### Finding the pressure that gives HfCo2Si2 (I4/mmm) its desired elastic constant C13

At which pressure does the elastic constant C13 of HfCo2Si2 (I4/mmm) reach 142.3 GPa, within 1.0 GPa? Calculations with PBEsol in VASP 6.6.1 are used to answer this question. Within this study, a crystal can be computed at 0, 2, 4 and 6 GPa only.

At 2 GPa, the starting point, the calculation returns 149.3 GPa. The result is too high. To learn which way the value moves, a second calculation is made at 6 GPa, which returns 162.0 GPa. The two latest results, joined by a straight line, suggest about -0.2 GPa. At 0 GPa, the closest available value, the calculation gives 142.8 GPa. This meets the target within the tolerance, and three runs were needed in all.